This memo tracks a search: for TiRu (CsCl type), what pressure brings the mean nearest-neighbour distance to 2.643 Å within 0.001 Å? Each run uses MACE-MPA-0 in MACE 0.3.16. For this study, runs are limited to 0, 1.5, 3, 4.5 and 6 GPa, with nothing in between.

First up is 0 GPa, giving 2.665 Å. So far the result is too high. We know that pressure usually brings the atoms closer together, so that points to 1.5 GPa as the next setting. It gives 2.659 Å. A linear estimate from the last two points puts the target near 5.5 GPa, so we run the closest setting, 6 GPa, and get 2.643 Å. That result is within the tolerance, which wraps up the search after three runs.

The runs described above are gathered in the following table, listed in the order they were run.

| pressure (GPa) | mean nearest-neighbour distance (Å) |
|---|---|
| 0 | 2.665 |
| 1.5 | 2.659 |
| 6 | 2.643 |